Finding the strain along [110] under uniaxial stress that gives TaAl3 (I4/mmm) a chosen transverse strain

This section searches for the strain along [110] under uniaxial stress that brings the transverse strain of TaAl3 (I4/mmm) to -0.131 %, to within 0.030 %, using PBEsol calculations in the unnamed plane-wave code. Only the settings -2, -1, +1 and +2 % are available for runs.

The first run, at +2 %, gives -0.273 %. Here the value is too low, and a crystal that is stretched in one direction usually shrinks across it. This points to +1 % as the next setting, which yields -0.137 %. The target, -0.131 %, is reached within the tolerance, so the search ends.